### A crystal with a chosen band gap among crystals that contain bromine

Which of 11 crystals that contain bromine has a band gap of 3.3 eV, within 0.2 eV? We calculate the band gap for one candidate at a time, using HSE06@PBE in GPAW. Before these calculations, the structures had been relaxed with a different method, PBEsol. For each candidate, the mean atomic mass is known in advance. The values are listed here.

```
candidate	structure	mean atomic mass (u)
Na3LiBr4	P-43m	49.4
Li6Br3N	Fm-3m	29.5
Cs2SnBrCl5	I4mm	71.3
Cs2Pb2Br3Cl3	Pmm2	102.6
NaInBrCl	P4mm	63.3
Cs2LiBiBr6	P4/mmm	96.1
K4BrF3	Pm-3m	36.7
Cs2Pb2Br3Cl3	Pmmm	102.6
RbAu3PBr	P3m1	131.2
Cs4ZrHfBr12	R-3m	97.8
Ba2BrClF2	P2_1/m	71.3
```

Among crystals that contain bromine, a higher mean atomic mass mostly goes with a smaller band gap. This is known from earlier results. It guided my choice. We start with Cs2Pb2Br3Cl3 (Pmmm). The result is 2.1 eV. The result is below the target. The next candidate should have a lower mean atomic mass. We choose Cs2SnBrCl5, at 71.3 u. It gives 3.4 eV. That matches the target of 3.3 eV within the tolerance. The search ends with this crystal.